### Search among crystals of space group I4/mmm for a given density of states near the Fermi level

To find which of 10 crystals of space group I4/mmm has a density of states near the Fermi level of 0.167 states/eV per atom within 0.020 states/eV per atom, I calculated the candidates one by one using GPAW at the SCAN level.

Earlier calculations give the volume per atom for every candidate, as shown below.

| candidate | volume per atom (Å³) |
|---|---|
| Ga | 17.406 |
| BaRu2As2 | 21.359 |
| TaAl3 | 15.512 |
| Sn | 26.945 |
| SrLi2Ga2 | 21.967 |
| Al4CuMo | 17.318 |
| TiAl4Cu | 18.365 |
| Al2CoRu | 12.236 |
| MoSi2 | 13.335 |
| Al4CuW | 17.338 |

Earlier results for crystals of space group I4/mmm show that those with a larger volume per atom mostly have a higher density of states near the Fermi level, and I used this to guide the choice.

I began with Sn, which gave 0.509 states/eV per atom. This is too high, so I turned to a crystal with a smaller volume per atom: BaRu2As2, whose volume per atom is 21.359 Å³. It gave 0.336 states/eV per atom. A straight line through the last two results put the target at a volume per atom of about 15.902 Å³. Of the remaining candidates, TaAl3 came nearest (15.512 Å³) and gave 0.126 states/eV per atom. From the last two results, a linear estimate pointed to a volume per atom of about 16.654 Å³. Among the remaining candidates, Al4CuMo was closest, with 17.318 Å³, and its result was 0.153 states/eV per atom. This crystal is the one that was sought, and the search ended after four runs.